For CsCdF3 (cubic perovskite), we look for the biaxial strain in the (001) plane at which the minimum direct gap comes to 6.42 eV within 0.01 eV. All runs use HSE06@PBE and are done in GPAW. Before these calculations, all structures had been relaxed with r2SCAN. Runs can be done at -1, 0, +1 and +2 %, but not at any setting in between or beyond.

The first run, at 0 %, gives 6.63 eV.

We are above the target, and with only one run we cannot say which way to go. Trying +2 % gives 6.42 eV.

This lies within the tolerance, and we stop here after two runs.